We're looking through 10 crystals of space group Cm that contain germanium for a volume per atom of 13.10 Å³, with a tolerance of 0.70 Å³. The volume per atom of each candidate is calculated with PBE in VASP as we go. Here is the mean atomic mass of each candidate, which is already known:

```
candidate     mean atomic mass (u)
Si3Ge2C5                     28.96
Ge5Pb3                      123.09
Zr3V9Ge10                    66.29
GeSnSb2TeSe4                 97.59
Si2Ge3Sn5                    86.76
Si5GePb2                     78.43
SiGeSN2                      32.16
Si2Ge2PbC                    70.11
SiGe2SnS5                    50.26
Ge2BiSbTe4Se                118.37
```

So for crystals of space group Cm that contain germanium, earlier results say the mean atomic mass and the volume per atom mostly rise together. A higher mean atomic mass tends to mean a larger volume per atom, and we pick on that basis.

The first candidate is Ge2BiSbTe4Se, and it gives 32.27 Å³. The value is too high. A crystal with a lower mean atomic mass is taken next, SiGeSN2 (32.16 u), and gives 15.13 Å³. That is too high, so a crystal with a lower mean atomic mass comes next: Si3Ge2C5, with a mean atomic mass of 28.96 u. It gives 11.15 Å³. So this is where the search ends up after three runs. From the results so far and the rule we used to steer it, the crystal we want should have a mean atomic mass between 28.96 u and 32.16 u, with 13.10 Å³ as the goal. None of the candidates we haven't tried yet falls inside that range. The closest result was for Si3Ge2C5, at 11.15 Å³.